Goal: find, among 14 lead-doped crystals, one with a substitution energy of 1.7 eV (±0.2 eV). Each candidate is calculated in turn with PET-OMat-S in UPET. Each candidate's distance to the site's neighbours, from earlier calculations:

| candidate | crystal structure | defect | mean distance to neighbours (Å) |
|---|---|---|---|
| TaNb2C3 | P-3m1 | Pb-doped, cell of 24 atoms | 2.367 |
| AlPt3 | I4/mcm | Pb-doped, cell of 32 atoms | 2.883 |
| In2Ge2O7 | C2/m | Pb-doped, cell of 33 atoms | 2.407 |
| Al5GaN6 | P31m | Pb-doped, cell of 36 atoms | 2.163 |
| MnPt3 | Cu3Au type | Pb-doped, cell of 32 atoms | 2.873 |
| TaAs | I4_1md | Pb-doped, cell of 36 atoms | 2.769 |
| Nb3In | Pm-3n | Pb-doped, cell of 32 atoms | 3.017 |
| LiPd3 | Cu3Au type | Pb-doped, cell of 32 atoms | 2.838 |
| Ga8SbAs7 | R3m | Pb-doped, cell of 48 atoms | 2.758 |
| AlGa3O6 | Cm | Pb-doped, cell of 30 atoms | 2.164 |
| GaIn2As2P | P3m1 | Pb-doped, cell of 24 atoms | 2.724 |
| InGaZnO4 | R3m | Pb-doped, cell of 28 atoms | 2.191 |
| V3Al | Pm-3n | Pb-doped, cell of 32 atoms | 2.824 |
| LuInAu2 | Heusler | Pb-doped, cell of 32 atoms | 3.093 |

For lead-doped crystals, previous calculations show distance to the site's neighbours and substitution energy mostly moving in opposite directions: a larger distance to the site's neighbours, a lower substitution energy. The choice follows from that.

First up: Pb-doped MnPt3, giving 1.4 eV. Too low. A smaller distance to the site's neighbours should help, so the next candidate is Pb-doped LiPd3, with a distance to the site's neighbours of 2.838 Å. It gives 0.4 eV. Pb-doped LiPd3 breaks the rule of thumb and moves away from the target. The distance to the site's neighbours isn't everything. As the value fell short of the target, Pb-doped GaIn2As2P, whose distance to the site's neighbours is smaller at 2.724 Å, was calculated next and gave 1.0 eV. Fell short. Next, Pb-doped In2Ge2O7, whose distance to the site's neighbours is smaller at 2.407 Å, gives 1.8 eV. It matches 1.7 eV, which ends the search after four runs.